This search targets an ionisation energy of 6.521 eV, within 0.200 eV, among 13 films that contain hafnium. Each candidate is calculated separately with PBEsol in GPAW.

For each candidate, the band gap is known from earlier calculations and is listed below.

```
candidate,crystal structure,film,band gap (eV)
HfO2(100),–,"8 Å, O at the surface",4.02
BaHfN2(11-20),R3m,9.1 Å,0.45
Hf3S2O4(001),–,"8 Å, S at the surface",1.62
HfSnO4(010),P2_1/c,4.8 Å,2.38
Zr4HfO10(100),I4/m,8.0 Å,0.85
ZrHfO4(010),Pmmn,7.1 Å,3.47
Hf2SeO3(100),–,"10 Å, Se at the surface",0.73
Hf2In2O7(010),C2/m,9.0 Å,2.77
BaSrHfTiO6(100),I-4,11.4 Å,2.86
Hf3Ta2O10(001),–,"8 Å, Ta at the surface",0.18
BaSrHf2O6(100),I-42m,5.8 Å,3.58
ZrHfS4(010),P2_1/c,9.4 Å,0.74
Hf3Sn3Se2S10(110),–,"8 Å, Se at the surface",0.73
```

Guided by earlier results for films that contain hafnium, in which the ionisation energy is mostly higher where the band gap is larger, the search proceeds accordingly.

First, Hf2In2O7(010) is calculated, yielding 7.104 eV.

To lower the result, the search moves to a smaller band gap with HfSnO4(010) (2.38 eV), which gives 7.788 eV.

Against expectation, the value for HfSnO4(010) moved away from the target, showing that band gap is not all that counts. To lower the result, the search moves to a smaller band gap with Zr4HfO10(100) (0.85 eV), which gives 4.084 eV.

Linear estimation gives a band gap of about 1.86 eV for the target. Among the candidates left, Hf3S2O4(001) lies nearest at 1.62 eV, and its result is 6.685 eV.

This crystal meets the target of 6.521 eV within the tolerance, so the search stops here.